### Searching among crystals that contain tin for a target effective electron mass

For a set of 13 crystals that contain tin, the task is to find one with an effective electron mass of 0.05 mₑ, within 0.01 mₑ. Candidates are calculated one by one with SCAN in VASP. Before these calculations, the structures were relaxed with a different method, PBE.

Earlier calculations provide the minimum direct gap of each candidate, as listed below.

| candidate | minimum direct gap (eV) |
|---|---|
| GeSnO2 (Imma) | 2.329 |
| BaCaSn2O6 (P4mm) | 1.557 |
| GeSn2Te2Se (P3m1) | 0.415 |
| ZnSnN2 (Pna2_1) | 0.333 |
| SnSiO4 (I-4) | 3.876 |
| SiGeSn2O8 (Cmm2) | 1.716 |
| ZrSnO4 (Pc) | 3.436 |
| GeSnO4 (P2/c) | 1.712 |
| Rb4SnO4 (P-1) | 2.647 |
| Si7SnC8 (Pm) | 1.889 |
| AlGaCd3SnO8 (Cm) | 1.045 |
| Li2ZnSnS4 (I-4) | 2.518 |
| Mg2ZrSnO6 (P4/mmm) | 1.643 |

For crystals that contain tin, earlier results show that a larger minimum direct gap mostly goes with a larger effective electron mass, and the choice of candidates followed this trend.

For the first candidate, BaCaSn2O6, the result is 0.19 mₑ. The value lies above the target. The next candidate, GeSn2Te2Se, has a smaller minimum direct gap of 0.415 eV and gives 0.33 mₑ. Contrary to the rule of thumb, the result for GeSn2Te2Se is further from the target. This means the minimum direct gap is not all that counts, and another candidate is needed. Since the value is too high, the next candidate is ZnSnN2, with a smaller minimum direct gap of 0.333 eV. Its result is 0.05 mₑ. The result matches the target of 0.05 mₑ within the tolerance, so this crystal is the one sought.